Finding a crystal with a set mean nearest-neighbour distance among crystals of space group Pmn2_1

The target is a mean nearest-neighbour distance of 2.406 Å, within 0.008 Å. The candidates are 9 crystals of space group Pmn2_1. Each run uses SevenNet-0 in SevenNet on one candidate. The table below lists the known mean atomic mass of each candidate.

\begin{tabular}{lr}
\hline
candidate & mean atomic mass (u) \\
\hline
Ti2Co2SiGe & 52.4 \\
PtRuSiGe & 99.2 \\
LaYSc2O6 & 41.4 \\
NiRuSiGe & 65.1 \\
PdRuSiGe & 77.1 \\
GaPt2Sb & 145.4 \\
ZnCd2TeSeS & 88.1 \\
Al2SeS & 41.2 \\
PtRuRe2Si2 & 120.8 \\
\hline
\end{tabular}

For crystals of space group Pmn2_1, earlier results link mean atomic mass and mean nearest-neighbour distance. A higher value of one mostly comes with a higher value of the other. The choice of candidates follows this.

GaPt2Sb is calculated first. It gives 2.623 Å. The target is lower than this. A lower mean atomic mass is needed. PdRuSiGe, with 77.1 u, yields 2.442 Å. The straight line through the last two results points to a mean atomic mass of about 63.5 u. The next candidate is NiRuSiGe, at 65.1 u. Its value is 2.405 Å. The target of 2.406 Å is reached within the tolerance. This crystal is the answer, found after three runs.